**Thickness of a film with (0001) faces required for a target mean nearest-neighbour distance of Ga3Pt2 (P-3m1)**

Target: a mean nearest-neighbour distance of 2.5621 Å for Ga3Pt2 (P-3m1), within 0.0010 Å, set by thickness of a film with (0001) faces. Runs use PBEsol in GPAW. Settings other than 5.2, 10.4, 15.7 and 20.9 Å are not available.

A first run at 20.9 Å yields 2.5494 Å. The first run sat at one end of the settings and fell short of the target. Only one side is left to search, so 10.4 Å comes next, with 2.5623 Å. This meets the target within the tolerance, and no further runs are needed.